**Tuning the minimum direct gap of MgSiO3 (C2/m) by thickness of a film with (100) faces**

For MgSiO3 (C2/m), I need the thickness of a film with (100) faces that brings the minimum direct gap to 3.239 eV, within 0.008 eV. The runs use PBE in Quantum ESPRESSO. My choice is limited to 5.2, 10.4, 15.6 and 20.8 Å.

I start at 20.8 Å. It gives 3.258 eV. I started at one end of the available settings and the value was too high. Every remaining setting lies on one side. With 10.4 Å the value is 3.148 eV. The results at 10.4 Å and 20.8 Å bracket the target. At 15.6 Å, between them, I get 3.238 eV. That is within the tolerance, so I stop here.